Selecting a crystal from crystals of two elements by its bulk modulus

Using PET-OMat-S in UPET, I calculate the bulk modulus of 10 crystals of two elements one at a time until one reaches 28.75 GPa within 7.00 GPa.

Earlier calculations provide the volume per atom for all candidates, as follows.

```
candidate,structure,volume per atom (Å³)
Cu3W4,Fmm2,14.54
AuPd,P4/mmm,16.55
Cd6Mo,Fm-3m,22.12
Pt4B3,C2/c,12.27
MnZn,CsCl type,13.61
NiSi,CsCl type,11.25
GdY,R-3m,32.62
Mn2P,I4/mcm,11.02
BaHg,CsCl type,37.67
Tl2Te5,I4/m,37.45
```

In earlier results for crystals of two elements, the bulk modulus mostly went down when the volume per atom went up. This guides the search.

The search begins with NiSi. Its bulk modulus is 171.54 GPa.

Above the target. A crystal with a larger volume per atom comes next, GdY with 32.62 Å³, giving 33.52 GPa.

The result lies within the tolerance, so this crystal is the one sought.